Which of 11 crystals that contain nitrogen has a Young's modulus of 172 GPa, within 10 GPa? The Young's modulus is calculated for one candidate at a time with PET-OMAD-S in UPET.

The formation energy of each candidate, known from earlier calculations, is listed below.

| candidate | structure | formation energy (eV/atom) |
|---|---|---|
| InN | zinc blende | -0.007 |
| ZrTi2W3N6 | P3m1 | -1.025 |
| In3SbPN | P3m1 | 0.140 |
| MgZn2Si3N6 | P31m | -0.745 |
| Si2Ge3SnN8 | R-3m | -0.314 |
| Al2AsN | P-4m2 | -0.613 |
| ZrHf2NbN4 | Cmmm | -1.762 |
| Si3Pb3N8 | P-6 | 0.033 |
| MgSnN2 | P3m1 | -0.346 |
| AlGa2In3N6 | P3m1 | -0.372 |
| LuScInN3 | Imm2 | -1.152 |

In earlier results for crystals that contain nitrogen, those with a higher formation energy mostly showed a lower Young's modulus. Candidates are chosen with this in mind.

For MgSnN2, the first candidate, the Young's modulus comes out as 154 GPa. To raise the result, AlGa2In3N6, with a lower formation energy of -0.372 eV/atom, is calculated next: 178 GPa. This crystal meets the criterion, and the search concludes after two runs.